### Matching a target effective hole mass within crystals that contain selenium

To find an effective hole mass of 0.416 mₑ within 0.009 mₑ among 10 crystals that contain selenium, candidates are calculated one at a time with LDA in SIESTA 5.4.2. Before the calculations, each structure was relaxed with HSE06. Previously calculated band gaps of the candidates are given in the table below.

```
candidate    structure  band gap (eV)
Zn2Cd2SeS3         R3m           1.10
AlGaAg2Se4         I-4           0.74
Li2AlGaSe4         I-4           2.49
Ca2Mg4Se3S3       P2/m           2.50
Ca2Mg4Se3S3       P2/c           2.36
AlGaCu2Se4         I-4           0.60
MgZnSe2            R3m           1.58
NbAg3Te3Se        Ima2           1.05
Mg3Hg2Se5        I-4m2           0.65
CaMg2Se3         P-3m1           2.30
```

Earlier results for crystals that contain selenium show that those with a larger band gap mostly have a larger effective hole mass, which guides the choice.

The search begins with Zn2Cd2SeS3, with an effective hole mass of 0.278 mₑ. This is too low, so a crystal with a larger band gap follows: CaMg2Se3 (2.30 eV), which gives 0.365 mₑ. Being too low, the result calls for a larger band gap. Ca2Mg4Se3S3 (P2/m), with 2.50 eV, gives 0.419 mₑ. It is thus the crystal sought, identified after three runs.